# The surface energy of films with (11-20) faces and the selection of a candidate

In this section, 13 films with (11-20) faces were searched for one with a surface energy of 0.6 J/m² to within 0.1 J/m². The runs were made one after another with PET-MAD-S 1.6 in UPET 0.3.1. Values of the mean nearest-neighbour distance, known for each candidate from earlier work, are given in the table below.

<table>
<tr><th>candidate</th><th>crystal structure</th><th>film</th><th>mean nearest-neighbour distance (Å)</th></tr>
<tr><td>GaInSbAs(11-20)</td><td>P3m1</td><td>8.6 Å</td><td>2.5606</td></tr>
<tr><td>TaNbN2(11-20)</td><td>P-6m2</td><td>4.4 Å</td><td>2.0504</td></tr>
<tr><td>AlCuTe2(11-20)</td><td>R-3m</td><td>8.0 Å</td><td>2.4750</td></tr>
<tr><td>VWCN(11-20)</td><td>R3m</td><td>9.1 Å</td><td>1.9903</td></tr>
<tr><td>Ti2N(11-20)</td><td>R-3m</td><td>6.0 Å</td><td>1.9897</td></tr>
<tr><td>Pb5Te2Se2S(11-20)</td><td>R3m</td><td>4.4 Å</td><td>2.8352</td></tr>
<tr><td>LuYSe2F2(11-20)</td><td>R-3m</td><td>8.1 Å</td><td>2.4358</td></tr>
<tr><td>InAlN2(11-20)</td><td>P3m1</td><td>6.7 Å</td><td>1.8975</td></tr>
<tr><td>CuAgCl2(11-20)</td><td>P3m1</td><td>5.9 Å</td><td>2.3185</td></tr>
<tr><td>NbAlMo(11-20)</td><td>P3m1</td><td>11.3 Å</td><td>2.6477</td></tr>
<tr><td>NaS(11-20)</td><td>P6_3/mmc</td><td>4.5 Å</td><td>2.4262</td></tr>
<tr><td>GePbC(11-20)</td><td>P-3m1</td><td>7.7 Å</td><td>2.0126</td></tr>
<tr><td>KYS2(11-20)</td><td>R-3m</td><td>4.0 Å</td><td>2.7349</td></tr>
</table>

Earlier results for films with (11-20) faces had shown that those with a larger mean nearest-neighbour distance mostly had a lower surface energy, and this guided the choice.

The first candidate was NbAlMo(11-20), whose surface energy came out at 2.4 J/m².

Too high a value led to Pb5Te2Se2S(11-20), whose mean nearest-neighbour distance of 2.8352 Å was larger. The calculation gave 0.2 J/m².

A straight line through the two most recent results met the target at a mean nearest-neighbour distance of about 2.8011 Å. Since KYS2(11-20) came nearest with 2.7349 Å, it was taken next and gave 0.6 J/m².

This result met the target of 0.6 J/m² within the tolerance, so the crystal sought had been identified after three runs.